The question here is at which biaxial strain in the (001) plane the mean nearest-neighbour distance of BaTiO3 (cubic perovskite) reaches 2.1210 Å, within 0.0030 Å. We answer it with MACE-MPA-0 calculations in MACE 0.3.16. The list of possible settings is short: -4.5, -3, -1.5 and 0 %. Nothing outside that list can be run.

First we try 0 %. The result is 2.1827 Å.

The value so far is too high. We know that stretching a crystal usually moves its atoms apart, so the next setting should be on the side this points to. That is -3 %, and it gives 2.1400 Å.

From the last two runs, a linear estimate says about -4.3 %. We go to -4.5 %, as close as we can get, and the result is 2.1192 Å.

Close enough, so no further runs are needed.